At which biaxial strain in the (0001) plane does the in-plane stress of WN (WC type) reach −18.2 GPa, within 3.0 GPa? Calculations with PBEsol in CP2K answer this question. Runs are restricted to -3, -1.5, +1.5 and +3 %, and no intermediate settings can be computed.

At +1.5 %, the first run gives 9.7 GPa. Because more stretching needs more tensile stress, a value that is too high calls for a move toward −3 %. The run there gives −23.7 GPa. The target lies between the results at −3 % and +1.5 %, so the next run is at −1.5 %, between them. It gives −10.6 GPa. Here no available setting meets the tolerance. The target of −18.2 GPa falls between the results for the adjacent settings −3 % and −1.5 %. The closest result is −23.7 GPa, from −3 %. On a straight line between the two, the target would lie at about −2.4 %.